## Finding a target transverse strain for ZrHfO4 (P-4m2) by varying the strain along [110] under uniaxial stress

Our question is simple to state: what strain along [110] under uniaxial stress brings the transverse strain of ZrHfO4 (P-4m2) to 0.18 %, to within 0.03 %? Calculations with MACE-MPA-0 in MACE will tell us. Runs are available at -1.6, -0.8, +0.8 and +1.6 % and at no other settings.

We start at -1.6 % and get 0.34 %. It helps to recall that a crystal that is stretched in one direction usually shrinks across it. With the value too high, this points us toward +0.8 %, which gives -0.15 %.

A straight line through the last two runs reaches the target at about -0.82 %. The nearest available setting is -0.8 %, which gives 0.16 %. This lies within the tolerance, so we are done.